I looked for the biaxial strain in the (111) plane at which the density of SrTiO3 (cubic perovskite) comes to 5.01 g/cm³, within 0.01 g/cm³, using PBE in VASP 6.6.1. Runs are possible only at -1, 0, +1 and +2 %.

The first setting is 0 %. The result is 4.98 g/cm³.

The value so far is too low. Since stretching a crystal usually lowers its density, the next run was −1 %, which gave 5.05 g/cm³. No setting reaches the target of 5.01 g/cm³ within the tolerance. The target lies between the results for −1 % and 0 %, which are neighbouring settings, but neither result is close enough. The closest is 0 %, at 4.98 g/cm³. A straight line between the two results reaches 5.01 g/cm³ at about −0.4 %.